# The maximum atomic spin moment of Sr2FeCuSO3 (P4/nmm) as a function of thickness of a film with (100) faces

Using HSE03 in the unnamed plane-wave code, we search for the thickness of a film with (100) faces at which Sr2FeCuSO3 (P4/nmm) has a maximum atomic spin moment of 4.047 μB, to within 0.002 μB. The geometries entering these calculations had been relaxed with r2SCAN. Calculations are available only at 3.8, 5.8, 7.7 and 9.6 Å.

At 3.8 Å, the first calculation yields 3.834 μB. Because the first run, at the end of the range, produced a value below the target, the search continued on the only side left. The run at 7.7 Å gave 4.042 μB. The direction was correct but the step too small. The run at 9.6 Å, beyond the last one, yields 4.046 μB. The result meets the target of 4.047 μB within the tolerance, ending the search after three runs.